This search looks among 10 crystals of space group P3m1 for a density of 7.8 g/cm³ within 0.1 g/cm³. Candidates are taken one by one, and each is calculated with rVV10 in the unnamed code. We already have the mean atomic mass for each crystal, as follows.

<table>
<tr><th>candidate</th><th>mean atomic mass (u)</th></tr>
<tr><td>Al4In2Sb3N3</td><td>62</td></tr>
<tr><td>Si4Ge2PbC3</td><td>50</td></tr>
<tr><td>Bi2TeSe</td><td>156</td></tr>
<tr><td>TaWSe2S2</td><td>98</td></tr>
<tr><td>InGe2BiS5</td><td>70</td></tr>
<tr><td>VGe2SbS5</td><td>53</td></tr>
<tr><td>MoSnTe4</td><td>121</td></tr>
<tr><td>Hf2Te3Se</td><td>136</td></tr>
<tr><td>Ga3GeSbS7</td><td>52</td></tr>
<tr><td>GaInSbN</td><td>80</td></tr>
</table>

Earlier results for crystals of space group P3m1 show that those with a higher mean atomic mass mostly have a higher density, and we use this to guide the choice. Starting with Al4In2Sb3N3, we obtain 5.2 g/cm³. The value is too low. Hf2Te3Se, whose mean atomic mass is higher at 136 u, comes next and gives 7.5 g/cm³. We next take Bi2TeSe, whose mean atomic mass of 156 u is closest to the linear estimate of 146 u from the last two results. It gives 7.7 g/cm³. This crystal meets the target within the tolerance, and no further candidates need to be checked.